**A search among crystals of three elements for a prescribed net spin moment per atom**

Calculations with HSEsol in the unnamed code are used to identify which of 9 crystals of three elements has a net spin moment per atom of 0.20 μB, within 0.05 μB. The candidates are treated one at a time. The table below gives, for each candidate, the mean nearest-neighbour distance from earlier calculations.

```
candidate           mean nearest-neighbour distance (Å)
TiVO4 (P2_12_12_1)                               1.8104
Cr2AlN (P6_3/mmc)                                2.1699
Fe2PtSn (F-43m)                                  2.6766
Fe2CoSn (F-43m)                                  2.5903
Zn2Ni5Cu (I4/mmm)                                2.4764
Fe2NiPt5 (I4/mmm)                                2.6885
Fe2CoPt5 (I4/mmm)                                2.6969
MnFe2Pt5 (I4/mmm)                                2.7254
Fe2PdPt5 (I4/mmm)                                2.7220
```

For crystals of three elements, earlier results indicate that the net spin moment per atom is mostly larger where the mean nearest-neighbour distance is larger. The choice of the next candidate follows this.

A first calculation for Fe2CoSn yields 1.81 μB. This is too high, so a crystal with a smaller mean nearest-neighbour distance is taken next: TiVO4, whose mean nearest-neighbour distance is 1.8104 Å. It gives 0.17 μB. Having reached the target after two runs, the search ends with this crystal.